**Finding the strain along the line at right angles to a shortest lattice vector under uniaxial stress that gives WMoSeS3 (single layer) the wanted minimum direct gap**

Here the target is a minimum direct gap of 1.834 eV for WMoSeS3 (single layer), within 0.007 eV, and the quantity we vary is the strain along the line at right angles to a shortest lattice vector under uniaxial stress. Calculations are done with r2SCAN in GPAW. Keep in mind that calculations are available only at -1.6, -0.8, 0, +0.8 and +1.6 %, so the answer has to be one of these settings.

Starting at 0 %, we find 1.770 eV. The result falls short of the target. A second point is needed to see the trend, and at -1.6 % we find 1.831 eV. The target is met within the tolerance, and the search is complete.